The question addressed here is which biaxial strain in the (10-10) plane yields an in-plane stress of -7.4 GPa for HfSiGe4N8 (R3m), within 0.7 GPa. It is answered by PBEsol calculations in Quantum ESPRESSO. The settings accessible to the calculations are restricted to -1.6, -0.8, +0.8 and +1.6 %.

At +1.6 %, a value of 6.8 GPa is obtained.

The last value was found to be too high. This points to the side of +0.8 %, because more stretching needs more tensile stress, and a value of 3.5 GPa was obtained with that setting.

Assuming a linear dependence between the last two points, the target would be reached at about -1.84 %. At -1.6 %, the nearest setting available, -7.4 GPa is obtained.

The result therefore agrees with the target of -7.4 GPa within the tolerance, so no further runs were made. In total, three runs were required.